The aim was to find the pressure at which the density of Mo (bcc) reached 10.22 g/cm³, within 0.03 g/cm³. Calculations with spline MEAM in LAMMPS were used to answer this. Runs were possible only at the following settings: 0, 5, 10 and 20 GPa.

At 0 GPa, the first run gave 10.03 g/cm³. Because pressure raises the density, a result that was too low indicated which side to search next. The workflow ran 5 GPa and obtained 10.23 g/cm³. The result lay close enough to the target of 10.22 g/cm³, so the search stopped here. Between the runs made, the value of exactly 10.22 g/cm³ corresponded to about 4.75 GPa.